For Ba2ZrTiO6 (Fm-3m), I want the biaxial strain in the (001) plane that puts the volume per atom at 13.1 Å³, within 0.1 Å³. The runs use PBEsol in the unnamed plane-wave code. My calculations cover -2, -1, 0, +1 and +2 % and nothing else.

Starting at 0 %, I get 13.5 Å³. Because stretching a crystal usually gives it more volume and the current value is too high, the next setting to try is -1 %. It gives 13.3 Å³. From a straight line through the last two points, the target should lie at about -2.0 %. The closest setting I can use is -2 %, and it gives 13.1 Å³. That is close enough to the target of 13.1 Å³, and the search ends here.